This entry searches 13 crystals that contain silicon for a minimum direct gap of 0.671 eV within 0.100 eV. Each candidate is calculated in turn with G0W0@PBE in VASP. The crystal structures were relaxed beforehand with r2SCAN.

For every candidate the mean atomic mass is available beforehand:

| candidate | mean atomic mass (u) |
|---|---|
| Zr3SiO8 (P2/m) | 35.81 |
| SiGe (Pmma) | 50.36 |
| Si2Sn (Imm2) | 58.29 |
| SiGe2SnO8 (Imm2) | 35.00 |
| Cd2SiGeO6 (R3) | 42.15 |
| SiGe (Pmna) | 50.36 |
| HfSiC2 (R3m) | 57.65 |
| Si3Ge (R3m) | 39.22 |
| Si3Sn (R3m) | 50.74 |
| Si5Sn (I-4m2) | 43.19 |
| RuSi (zinc blende) | 64.58 |
| ZrSi2GeO8 (C2/m) | 29.00 |
| Si5Sn (P2_1/m) | 43.19 |

Earlier results for crystals that contain silicon show that those with a higher mean atomic mass mostly have a smaller minimum direct gap. This trend guides the choice of candidates, and it applies only to crystals that contain silicon.

1. The search begins with Cd2SiGeO6, whose minimum direct gap comes out at 3.796 eV.
2. This is too high, so a crystal with a higher mean atomic mass is next: RuSi, with 64.58 u. It gives 0.660 eV.

This crystal is the one that was looked for. No further candidates are checked.